The question for this part of the work was which of 13 crystals that contain calcium reaches a Young's modulus of 88 GPa, within 5 GPa. We answered it with PET-OMat-S calculations in UPET 0.3.1, one candidate after another. The table below lists the mean nearest-neighbour distance of the candidates, taken from calculations carried out earlier.

```json
[
  {"candidate": "CaMnCo10 (P6/mmm)", "mean nearest-neighbour distance (Å)": 2.4654},
  {"candidate": "SrCa (Pmma)", "mean nearest-neighbour distance (Å)": 4.0326},
  {"candidate": "Sr7CaIn2Bi2 (Fmm2)", "mean nearest-neighbour distance (Å)": 3.4228},
  {"candidate": "CaFeCoP2 (I-4m2)", "mean nearest-neighbour distance (Å)": 2.3716},
  {"candidate": "Ca2PH (P3m1)", "mean nearest-neighbour distance (Å)": 2.5335},
  {"candidate": "Ca4Mn2Ga2O11 (P4/mmm)", "mean nearest-neighbour distance (Å)": 2.0431},
  {"candidate": "CaGe2 (R-3m)", "mean nearest-neighbour distance (Å)": 2.7315},
  {"candidate": "Ca2GeSn (Amm2)", "mean nearest-neighbour distance (Å)": 2.9744},
  {"candidate": "CaZn4Pd (Cmmm)", "mean nearest-neighbour distance (Å)": 2.7106},
  {"candidate": "Ca2MgHgPd (Imm2)", "mean nearest-neighbour distance (Å)": 2.9383},
  {"candidate": "CaCoNiGe2 (I-4m2)", "mean nearest-neighbour distance (Å)": 2.5128},
  {"candidate": "Ca4LiGaAs4 (Cm)", "mean nearest-neighbour distance (Å)": 2.6913},
  {"candidate": "CaCu4Sb12 (Im-3)", "mean nearest-neighbour distance (Å)": 2.7503}
]
```

Among crystals that contain calcium, a larger mean nearest-neighbour distance has generally gone together with a lower Young's modulus in earlier results, so the search was steered accordingly.

The first candidate was Ca2MgHgPd, whose Young's modulus came out as 41 GPa. With the value below the target, we moved to CaMnCo10, whose mean nearest-neighbour distance of 2.4654 Å is smaller, and found 139 GPa. A straight line through the last two results puts the target at a mean nearest-neighbour distance of about 2.7115 Å. Of the remaining candidates, CaZn4Pd comes nearest with 2.7106 Å, and it gave 88 GPa. With this result the sought crystal had been found, and no further candidates were examined.